At which biaxial strain in the (001) plane does the mean nearest-neighbour distance of Hf2Ti3C2N3 (Imm2) reach 2.1903 Å, within 0.0020 Å? Calculations with PBE in Quantum ESPRESSO 7.5 answer this. Calculations can only be carried out at the following settings: -1, 0, +1 and +2 %.

A first run is made at +1 %, and it gives 2.1834 Å.

The value so far is too low. Since stretching a crystal usually moves its atoms apart, the next setting to try is +2 %, which gives 2.1906 Å.

No more runs are needed, since this result is within the tolerance of the target.

If we interpolate between the runs, exactly 2.1903 Å corresponds to about +1.96 %.